Controlling the minimum direct gap of Ba4NaBi3O (I4/mcm) with the strain along [001] under uniaxial stress

The question is at which strain along [001] under uniaxial stress the minimum direct gap of Ba4NaBi3O (I4/mcm) reaches 0.651 eV, within 0.006 eV. I answered it with LDA calculations in SIESTA. The crystal structures were relaxed with PBEsol beforehand, and these calculations use those geometries. Calculations can only be done at 0, +1, +2 and +3 %.

The first run is at +3 % and gives 0.537 eV. The opening run was at the limit of the settings and gave too low a value. All other settings are therefore on the same side, and +2 % came next. It returned 0.621 eV. Still short of the target, though moving the right way. A run further on at +1 % gives 0.638 eV. The straight line through the two most recent points crosses the target at about +0.2 %. Running at 0 %, the nearest option, gives 0.653 eV. With this result inside the tolerance, the search is complete after four runs.